Screening crystals with the rock-salt structure for a target volume per atom

Using CP2K with optB88-vdW, we calculate the volume per atom of 9 crystals with the rock-salt structure, one at a time, until one reaches 23.153 Å³ within 0.400 Å³. The mean atomic mass is already known for each candidate and is listed below.

| candidate | mean atomic mass (u) |
|---|---|
| TaAs | 127.94 |
| NaH | 12.00 |
| CdSe | 95.69 |
| LuS | 103.52 |
| ZnSe | 72.18 |
| AgF | 63.43 |
| ZrC | 51.62 |
| HgSe | 139.78 |
| LaAs | 106.92 |

We are guided by a trend from earlier results for crystals with the rock-salt structure: a higher mean atomic mass mostly comes with a larger volume per atom. We start with ZrC, which gives 13.004 Å³. The value is too low, and TaAs, having a higher mean atomic mass of 127.94 u, is therefore examined. It gives 18.450 Å³. The result is below the target. Next is HgSe, with a higher mean atomic mass of 139.78 u, giving 24.872 Å³. After three runs, the search ends without a match. The results so far, together with the rule guiding the search, place the wanted mean atomic mass between 127.94 u and 139.78 u, but none of the untried candidates falls in that range. The closest result was that of HgSe, at 24.872 Å³.